**The biaxial strain in the (10-10) plane at which Ag5Sn (R32) reaches a target density**

We look for the biaxial strain in the (10-10) plane that brings the density of Ag5Sn (R32) to 9.81 g/cm³ within 0.02 g/cm³, calculating with r2SCAN in the unnamed code. The possible settings for a run are limited to 0, +1.2, +2.4 and +3.6 %, so the answer has to be found among these values.

At 0 %, the starting point, the calculation gives 9.99 g/cm³. Because stretching a crystal usually lowers its density, a result that is too high tells us which side to search next. The protocol takes +2.4 % and obtains 9.76 g/cm³.

The runs at 0 % and +2.4 % fall on either side of the target, so we try +1.2 % between them and obtain 9.88 g/cm³. The target of 9.81 g/cm³ is bracketed by the neighbouring settings +1.2 % and +2.4 %, but it is reached by neither of them within the tolerance. The smaller deviation belongs to +2.4 %, with 9.76 g/cm³. Drawing a straight line between the two results, the target would lie at about +1.9 %.

The following table gathers the runs described so far, listed in the sequence in which they were performed.

| strain (%) | density (g/cm³) |
|---|---|
| 0 | 9.99 |
| 2.4 | 9.76 |
| 1.2 | 9.88 |